## Screening crystals of the Cu3Au type for a target maximum atomic spin moment

Among 10 crystals of the Cu3Au type, one is wanted with a maximum atomic spin moment of 2.73 μB, give or take 0.10 μB. The maximum atomic spin moment comes from WC calculations in FLEUR, run for one candidate at a time. All calculations start from structures that had already been relaxed with r2SCAN. Earlier calculations already give the density of states near the Fermi level for every candidate, as listed here.

| candidate | DOS within 0.2 eV of the Fermi level (states/eV per atom) |
|---|---|
| Mn3Ge | 1.182 |
| MnAg3 | 0.591 |
| VAg3 | 0.710 |
| V3Zn | 1.479 |
| MnAu3 | 0.552 |
| MnPt3 | 0.812 |
| MnCu3 | 0.719 |
| Fe3Pt | 1.173 |
| Ni3Pt | 1.633 |
| Co3Pt | 1.223 |

The choice here is guided by earlier results for crystals of the Cu3Au type, where a higher density of states near the Fermi level has mostly come with a smaller maximum atomic spin moment.

1. First up is MnAg3, with a result of 4.09 μB.
2. Since the result is above the target, a crystal with a higher density of states near the Fermi level comes next. MnPt3, at 0.812 states/eV per atom, gives 3.74 μB.
3. A linear estimate based on the last two results gives a density of states near the Fermi level of about 1.450 states/eV per atom. Since V3Zn is nearest among those left, at 1.479 states/eV per atom, it is calculated next and gives 0.22 μB.
4. Since the result is below the target, a crystal with a lower density of states near the Fermi level comes next. Fe3Pt, at 1.173 states/eV per atom, gives 2.75 μB.

That is close enough to 2.73 μB, which makes this the crystal the search was after.